## Searching among crystals of space group P-43m that contain arsenic for a given mean nearest-neighbour distance

This section searches 8 crystals of space group P-43m that contain arsenic for a mean nearest-neighbour distance of 2.4824 Å, with a tolerance of 0.0100 Å. The mean nearest-neighbour distance is calculated for each candidate in turn, with PET-MAD-S 1.6+D3(BJ) in UPET. The mean atomic mass of each candidate is already known and is listed below:

| candidate | mean atomic mass (u) |
|---|---|
| Al4AsP3 | 34.5 |
| In4SbAs3 | 100.7 |
| Al4SbAs3 | 56.8 |
| Al4As3P | 45.5 |
| GaIn3As4 | 89.2 |
| Ga3InAs4 | 78.0 |
| GaAl3As4 | 56.3 |
| In4Sb3As | 112.4 |

For crystals of space group P-43m that contain arsenic, earlier results suggest that the mean nearest-neighbour distance is mostly larger where the mean atomic mass is higher. The choice of candidates follows this trend.

Starting with GaAl3As4, the mean nearest-neighbour distance comes out at 2.4457 Å.

The result is below the target. The next candidate, Al4SbAs3, has a higher mean atomic mass of 56.8 u and gives 2.4892 Å.

Since the value is within the tolerance, this crystal is the answer, and no further crystals need to be checked.